The question was which of 8 crystals that contain indium has a Debye temperature of 402 K, within 10 K. The Debye temperature had to be calculated with PET-OMat-S in UPET 0.3.1 for one candidate at a time.

The table below lists the mean atomic mass of each candidate, which was known beforehand:

| candidate | mean atomic mass (u) |
|---|---|
| GaInCd4Ag2Se8 (Amm2) | 92.61 |
| Al7In2Ni6 (R3) | 51.38 |
| MnAlInCo (Imma) | 63.92 |
| AlGaIn4N6 (Cm) | 53.34 |
| InB3P4 (P-4m2) | 33.89 |
| In3SbP2 (Pmm2) | 88.03 |
| Ga3InAsN3 (P3m1) | 55.12 |
| AlGa2InSb3As (Cm) | 90.18 |

Among crystals that contain indium, a higher mean atomic mass has mostly gone together with a lower Debye temperature in earlier results, and this guided the search.

The first calculation, for MnAlInCo, gave 345 K. Since this falls short of the target, I turned to a crystal with a lower mean atomic mass, namely Ga3InAsN3 (55.12 u), and obtained 397 K. This is the crystal sought. The search took two runs in total.